Finding the thickness of a film with (100) faces that gives PtSi (Pnma) a chosen mean nearest-neighbour distance

For PtSi (Pnma) I look for the thickness of a film with (100) faces at which the mean nearest-neighbour distance comes to 2.391 Å, within 0.001 Å, using PBEsol calculations in the unnamed plane-wave code. Runs are possible at 5.6, 8.4, 11.2 and 13.9 Å, and at no other settings.

At 8.4 Å I obtain 2.384 Å.

That is too low, and a single run does not tell me which way to go, so I try 5.6 Å next. This gives 2.369 Å.

The last step went the wrong way, so I try 11.2 Å, on the other side. It gives 2.391 Å.

This is close enough to the target of 2.391 Å, and the search ends after three runs.